Here we search for a change in volume per atom of -1.2 %, within 0.1 %, among 8 point defects in crystals that contain molybdenum. Candidates are calculated one at a time with PBE+D3(BJ) in VASP 6.6.1. We start from the distance to the site's neighbours of each candidate, which earlier calculations provide. The values are collected below.

| candidate | crystal structure | defect | mean distance to neighbours (Å) |
|---|---|---|---|
| W2Mo2SeS7 | P3m1 | Bi-doped, cell of 48 atoms | 2.8651 |
| WMoTe2Se2 | P3m1 | I-doped, cell of 24 atoms | 2.7485 |
| WMoTeS3 | P3m1 | 16.7% Cl | 2.5837 |
| Mo2Se3S | P3m1 | N-doped, cell of 24 atoms | 2.0028 |
| Mo4SeS7 | P3m1 | 3.57% N | 2.0076 |
| VMoS4 | P-6m2 | Br-doped, cell of 24 atoms | 2.5389 |
| Mo4Se3S5 | Pm | 10% Cl | 2.4971 |
| WMoTe2S2 | P3m1 | Se-doped, cell of 24 atoms | 2.5453 |

To choose the next candidate, we use a trend seen in earlier results for point defects in crystals that contain molybdenum: those with a larger distance to the site's neighbours mostly have a larger change in volume per atom.

1. Our first run is for I-doped WMoTe2Se2, which gives 1.2 %.
2. Too high. Next is N-doped Mo2Se3S, whose distance to the site's neighbours is smaller, at 2.0028 Å. Its result is -1.2 %.

That meets the target of -1.2 % within the tolerance, so this is the crystal we wanted.